# Determination of the share of N replaced by C required for a given density of HfWN2 (P-6m2)

For HfWN2 (P-6m2), the share of N replaced by C is sought at which the density equals 14.78 g/cm³ within a tolerance of 0.05 g/cm³. The calculations use PET-OMAD-S in UPET 0.3.1. At settings other than 0, 33.3, 50, 83.3 and 100 %, no runs could be done.

A first run is made at 83.3 %. It gives 14.25 g/cm³. Being too low, the result calls for a change of setting whose direction is not yet known. The run at 33.3 % gives 14.76 g/cm³. This result is close enough to the target of 14.78 g/cm³, so the search stops here, after two runs in total.